Among 13 crystals that contain tellurium, we look for one with a minimum direct gap of 3.067 eV within 0.090 eV. HSE06@PBE calculations in GPAW handle one candidate after the other. The calculations start from structures already relaxed with PBEsol. The mean atomic mass is available in advance for every candidate and appears in the table below.

| candidate | mean atomic mass (u) |
|---|---|
| Cd2TeSe (Pmc2_1) | 107.8 |
| MgTe (rock salt) | 76.0 |
| LiIn2AgTe4 (I-4) | 106.9 |
| Mg4Te3Se (Pm) | 69.9 |
| NaLiTe (Pnma) | 52.5 |
| BaTeO3 (P2_1/m) | 62.6 |
| Ge6Te5S (P1) | 92.2 |
| Mg6TeSeS4 (P3m1) | 40.1 |
| Ba2MgTeO6 (Fm-3m) | 52.3 |
| Mg3Te2Se (P-3m1) | 67.8 |
| BeCd2Te2S (I-4m2) | 86.8 |
| LaInTeSe (R3m) | 115.1 |
| MgCd3Te4 (Cm) | 109.0 |

Among crystals that contain tellurium, a higher mean atomic mass mostly goes with a smaller minimum direct gap, according to earlier results. The search uses this to pick candidates.

For Cd2TeSe, the first candidate, the calculation yields 1.346 eV. To raise the value, the next candidate is BaTeO3, with a lower mean atomic mass of 62.6 u. It gives 3.694 eV. A straight line through the last two results puts the target at a mean atomic mass of about 74.7 u. Among the remaining candidates, MgTe comes nearest (76.0 u), and it gives 3.109 eV. With 3.109 eV, MgTe meets the target of 3.067 eV. The search takes three runs.